Which of the crystals that contain titanium has the maximum zone-centre phonon frequency without LO shift I was after

Here the goal is a maximum zone-centre phonon frequency without LO shift of 760.35 cm⁻¹, to within 20.00 cm⁻¹, among 13 crystals that contain titanium. I did the calculations one by one with CHGNet 0.3.0 in the chgnet package. I collected the mean nearest-neighbour distance of the candidates from earlier calculations in this table:

```json
[
  {"candidate": "SrTiO3 (cubic perovskite)", "mean nearest-neighbour distance (Å)": 2.14},
  {"candidate": "TiSi (rock salt)", "mean nearest-neighbour distance (Å)": 2.52},
  {"candidate": "HfTiO4 (P-4m2)", "mean nearest-neighbour distance (Å)": 1.98},
  {"candidate": "TiIr2WO8 (Pm)", "mean nearest-neighbour distance (Å)": 1.97},
  {"candidate": "TiH2 (fluorite)", "mean nearest-neighbour distance (Å)": 1.91},
  {"candidate": "Hf2TiNbO8 (P-42m)", "mean nearest-neighbour distance (Å)": 1.98},
  {"candidate": "Ti2MnFe (P4/mmm)", "mean nearest-neighbour distance (Å)": 2.56},
  {"candidate": "TiCl2 (fluorite)", "mean nearest-neighbour distance (Å)": 2.68},
  {"candidate": "HfTi2WO8 (P-4m2)", "mean nearest-neighbour distance (Å)": 2.00},
  {"candidate": "Li2TiWO6 (Pmm2)", "mean nearest-neighbour distance (Å)": 1.86},
  {"candidate": "TiAu2MoO6 (P4/mmm)", "mean nearest-neighbour distance (Å)": 2.07},
  {"candidate": "TiTaO4 (R-3m)", "mean nearest-neighbour distance (Å)": 2.10},
  {"candidate": "TiSi (Pnma)", "mean nearest-neighbour distance (Å)": 2.47}
]
```

I chose the next candidate using a trend from earlier results: for crystals that contain titanium, a larger mean nearest-neighbour distance mostly means a lower maximum zone-centre phonon frequency without LO shift.

I began with SrTiO3. Its maximum zone-centre phonon frequency without LO shift comes out at 480.78 cm⁻¹.

That is too low. The next candidate has a smaller mean nearest-neighbour distance. It is Li2TiWO6, at 1.86 Å, and it gives 814.52 cm⁻¹.

The straight line through the last two points hits the target around a mean nearest-neighbour distance of 1.91 Å. TiH2 is closest among the rest, with 1.91 Å, and gives 748.99 cm⁻¹.

This crystal is the one I was searching for.